We seek, among 15 crystals of space group P-3m1, a crystal with a mean nearest-neighbour distance of 2.132 Å. A deviation of 0.020 Å is accepted. Each candidate is calculated separately with SevenNet-0, using SevenNet 0.13.0. Below, the candidates appear with their known mean atomic mass.

| candidate | mean atomic mass (u) |
|---|---|
| YAl2Si2 | 40 |
| In2Co3 | 81 |
| MnFe2Ni9 | 58 |
| TiSiO4 | 23 |
| SrLa2Sn3O9 | 58 |
| ZrZn2Cu3 | 69 |
| ZnMoN2 | 47 |
| Ti3CN2 | 31 |
| Cu5Au3Sb8 | 118 |
| Nd2SO2 | 71 |
| IrRu | 147 |
| Ru3Mo2 | 99 |
| Ti2NbC3 | 37 |
| Hf2TiO6 | 56 |
| TaNb2C3 | 67 |

We draw on earlier results for crystals of space group P-3m1. In these, a higher mean atomic mass usually comes with a larger mean nearest-neighbour distance. The search is guided accordingly.

1. We begin with MnFe2Ni9. The result is 2.499 Å.
2. Too high. We move to a lower mean atomic mass and select TiSiO4, with 23 u. There the value is 1.701 Å.
3. A linear estimate from the last two results points to a mean atomic mass near 42 u. The closest candidate left is YAl2Si2, with 40 u. Its value is 2.604 Å.
4. On a linear estimate, the target corresponds to a mean atomic mass of about 31 u. The nearest remaining candidate is Ti3CN2, with a mean atomic mass of 31 u. It yields 2.130 Å.

This is the crystal we were looking for.